### Tuning the minimum direct gap of NaGe2N3 (Cmc2_1) by strain along [010] under uniaxial stress

At which strain along [010] under uniaxial stress does the minimum direct gap of NaGe2N3 (Cmc2_1) reach 3.78 eV, within 0.01 eV? HSE06@PBE calculations in GPAW answer this. Before the property calculations, each structure was relaxed with PBE. Only -2.25, -1.5, -0.75 and 0 % are available as settings for the runs.

A first calculation at 0 % yields 3.73 eV.

The first run used an end setting of the range and its result was too low, so only settings on one side remain. The next is −0.75 %, which gives 3.76 eV.

The linear estimate from the last two runs is about −1.25 %, so the next run is at −1.5 %, the closest available setting: 3.79 eV.

That meets the target 3.78 eV within the tolerance. Search complete after three runs.